# Tuning the density of GeSnN2 (R-3m) by pressure

For GeSnN2 (R-3m), the aim is a density of 6.857 g/cm³ within 0.020 g/cm³, reached by varying the pressure. The runs use MACE-MPA-0 in MACE. Calculations are available only at the settings 0, 2.5, 5 and 7.5 GPa.

The opening run is made at 0 GPa and gives 6.749 g/cm³. It is known that pressure raises the density. As the result so far is too low, the search moves to 2.5 GPa, where the value is 6.863 g/cm³. This value lies within the tolerance of the target, so the search stops here.